### Reaching a wanted mean nearest-neighbour distance in Al2PN (P3m1) by adjusting the biaxial strain in the (0001) plane

We now ask at which biaxial strain in the (0001) plane the mean nearest-neighbour distance of Al2PN (P3m1) reaches 2.050 Å, to within 0.001 Å, and we answer this with calculations using PBE in GPAW 26.7.0. We should keep in mind that runs are possible only at -0.75, 0, +0.75 and +1.5 %.

We begin at −0.75 %, where the calculation yields 2.037 Å. To correct a value that is too low, we use the fact that stretching a crystal usually moves its atoms apart. It points to +0.75 % as the next setting, for which we find 2.046 Å. A straight line through the last two runs reaches the target at about +1.42 %. The nearest available setting is +1.5 %, which gives 2.050 Å. Since this is within the tolerance of the target, the search ends at this point.